Which of 13 crystals of space group P-4m2 has a minimum direct gap of 2.466 eV, within 0.100 eV? We calculate the minimum direct gap with AM05 in SIESTA, one candidate at a time. From earlier calculations, each candidate has the following volume per atom:

```
candidate   volume per atom (Å³)
AlInP2                     23.18
Be2TeS                     17.83
CdZnS2                     22.43
Zr2SiGeO8                  24.75
LaTaO4                     12.37
YGaP2                      25.37
Mg2SeS                     24.95
TiGeO4                      9.81
Al2GaInSb4                 30.88
Rb3K3Cu2O2                 31.58
SiGe3                      22.64
HfTiO4                     10.36
Cd2SeS                     26.34
```

Earlier results on crystals of space group P-4m2 point to a trend: where the volume per atom is larger, the minimum direct gap is mostly smaller. This trend guides the choice.

We start with Rb3K3Cu2O2, whose minimum direct gap comes out at 0.176 eV. Too low. A smaller volume per atom should help, so we try Be2TeS (17.83 Å³) and get 1.740 eV. A linear estimate from the last two results points to a volume per atom of about 11.45 Å³. We take LaTaO4, at 12.37 Å³ the closest remaining candidate, and obtain 2.468 eV. The result lies within the tolerance of the target, which makes this the crystal we seek.